At which thickness of a film with (10-10) faces does the work function of Ag (hcp) reach 4.523 eV, within 0.005 eV? We answer this with PBEsol calculations in GPAW. The choice is limited to 4.9, 7.4, 9.9 and 12.3 Å, the only settings at which runs can be made.

We start at 12.3 Å and get 4.545 eV. The first result, taken at an end of the range, was too high. That leaves settings on one side only, so we go on with 9.9 Å, which yields 4.543 eV. Right direction, but not far enough. The next run, at 7.4 Å, gives 4.524 eV. That is close enough to the target of 4.523 eV, and we are done after three runs.